The task was to find, by calculation with PBEsol in VASP, the share of Cd replaced by Mg at which CdS (wurtzite) has a lattice parameter c of 6.42 Å within 0.01 Å. I should say that runs are possible at 0, 16.7, 66.7, 83.3 and 100 % and at nothing in between.

The first run, at 16.7 %, gave 6.68 Å. That is too high, and from one run alone it isn't clear which way to go, so the second run was at 66.7 %. It gave 6.54 Å.

The direction was right, but the step was too small. The next run, at 83.3 %, gave 6.48 Å. A linear estimate from the last two runs gives about 100 %. The next run was therefore at 100 %, the nearest available setting, with a result of 6.42 Å. This result is close enough to 6.42 Å, so no further runs are needed. The search took four runs in total.